The aim is to establish the biaxial strain in the (001) plane for which the mean nearest-neighbour distance of MnFe2Ni7Pd2 (P4mm) lies within 0.0004 Å of 2.5148 Å. To this end, runs at several settings were made with PET-OMat-S in UPET. The available settings are restricted to -1, 0, +1 and +2 %, and no intermediate values can be computed.

Starting at 0 %, one obtains 2.5201 Å.

At this stage the result is too high. It is known that stretching a crystal usually moves its atoms apart, and the search therefore moves to −1 %, where the value is 2.5149 Å.

It agrees with the target of 2.5148 Å within the tolerance, which concludes the search.